Using PBE in VASP 6.6.1, I looked for the pressure at which the lattice parameter a of Mg3TeSeS (P3m1) equals 4.2462 Å to within 0.0030 Å. I could only run the calculations at 0, 0.5, 1 and 2 GPa, so the answer has to come from those settings.

My first run, at 0 GPa, gives 4.2772 Å. So far the value was too high. It is well established that pressure usually shortens the lattice parameters, so the next setting to try was 0.5 GPa, and it gave 4.2605 Å. Drawing a straight line through the last two results, I expect the target near 0.93 GPa. I ran the closest available setting, 1 GPa, and got 4.2446 Å. This falls within the tolerance, and I stopped there.